The question is at which biaxial strain in the (010) plane the in-plane stress of Si2GeO6 (C222) reaches 2.105 GPa, within 0.400 GPa. I answered it with r2SCAN calculations in VASP 6.6.1. We can only run at -2, -1, +1 and +2 %, which means the closest match among those is the best we can report.

I started at -1 % and got -1.887 GPa.

As the value is too low and more stretching needs more tensile stress, the search shifts to +2 %. That run gave 3.780 GPa.

A straight line through the last two runs hits the target at about +1.1 %. The nearest setting available is +1 %, which gives 1.885 GPa.

Good enough, as it's inside the tolerance, and the search ends there.